### A survey of crystals of four elements in pursuit of a target maximum zone-centre phonon frequency without LO shift

Which of 13 crystals of four elements has a maximum zone-centre phonon frequency without LO shift of 418.34 cm⁻¹, within 20.00 cm⁻¹? The maximum zone-centre phonon frequency without LO shift is calculated with PBE+D3(BJ) in CP2K 2026.2, one candidate at a time. For each candidate, the mean atomic mass is available in advance, as shown here.

```
candidate   structure  mean atomic mass (u)
Al2GaInO6          R3                  33.5
BiSbTe2Se        P2/m                 133.0
ZnHgPI           P3m1                 106.0
AlBSbAs           R3m                  58.6
Al2GaSb2As       P3m1                  73.7
GaInBiP           R3m                 106.1
Al4Sb2AsP          Cm                  57.2
InTlSbN          P3m1                 113.7
LiAlPbAs2        Pmmm                  78.2
AlGa2InAs4      P-4m2                  72.6
RbPbIBr2       P4/mmm                 115.9
AlGaInAs3        P3m1                  72.7
CdSnBiP           R3m                 117.8
```

The choice of candidates is guided by a trend seen in earlier results for crystals of four elements, in which a higher mean atomic mass is mostly accompanied by a lower maximum zone-centre phonon frequency without LO shift.

Calculated first, BiSbTe2Se has a maximum zone-centre phonon frequency without LO shift of 168.04 cm⁻¹. Too low, then. Moving to a lower mean atomic mass leads to LiAlPbAs2 (78.2 u), for which the calculation returns 345.03 cm⁻¹. Linear estimation gives a mean atomic mass of about 55.5 u for the target. Among the candidates left, Al4Sb2AsP lies nearest at 57.2 u, and its result is 414.56 cm⁻¹. This crystal is therefore the one sought, and the search ends here.